### Searching crystals of space group R3m for a wanted mean nearest-neighbour distance

Among 13 crystals of space group R3m, we look for a mean nearest-neighbour distance of 1.98 Å. A deviation of up to 0.04 Å is accepted. Candidates are calculated one by one with SevenNet-l3i5, using SevenNet.

For every candidate, we already know the mean atomic mass:

| candidate | mean atomic mass (u) |
|---|---|
| Ga5BiSb4 | 104.46 |
| AlGa3AsP3 | 50.50 |
| Nb2Co7WMo3 | 82.31 |
| SiSnC2 | 42.70 |
| Cu2AgSn | 88.42 |
| Al2SbAs | 62.66 |
| RuBiO3 | 71.61 |
| Zr2VMo2N5 | 49.53 |
| Si3C7 | 16.83 |
| Si3SnO8 | 27.58 |
| ScInCdO4 | 48.03 |
| ZnGeAs2 | 71.96 |
| HfTiPb2O6 | 73.68 |

We use a trend from earlier results. In crystals of space group R3m, the mean nearest-neighbour distance is mostly larger when the mean atomic mass is higher.

The search begins with Si3SnO8, which gives 1.64 Å.

Too low. We move to a higher mean atomic mass and pick Zr2VMo2N5, whose mean atomic mass is 49.53 u. This gives 2.16 Å.

A straight line through the last two results puts the target at a mean atomic mass of about 41.93 u. Of the remaining candidates, SiSnC2 comes nearest (42.70 u). It gives 1.97 Å.

That matches the target. The search stops here.